We look for the biaxial strain in the (0001) plane that brings the band gap of Sc2P3H3O9 (P6_3/m) to 4.680 eV, allowing a tolerance of 0.003 eV. The calculations use PBE in VASP 6.6.1. Since calculations could be done at -1.5, -0.75, 0, +0.75 and +1.5 % only, the question must be answered among these values.

The search opens with a run at 0 %, which gives 4.649 eV. Too low so far. Since one run alone does not show which way to go, a second one follows at -0.75 %, yielding 4.674 eV. Still short of the target, we push on to -1.5 %, where the result is 4.690 eV. The results for the adjacent settings -1.5 % and -0.75 % straddle 4.680 eV, and neither is close enough. Of the two, -0.75 % is nearer, giving 4.674 eV. Drawing a straight line between the two results, one would expect to reach the target at about -1.03 %.

The complete sequence of runs is set out in the following table.

| strain (%) | band gap (eV) |
|---|---|
| 0 | 4.649 |
| -0.75 | 4.674 |
| -1.5 | 4.690 |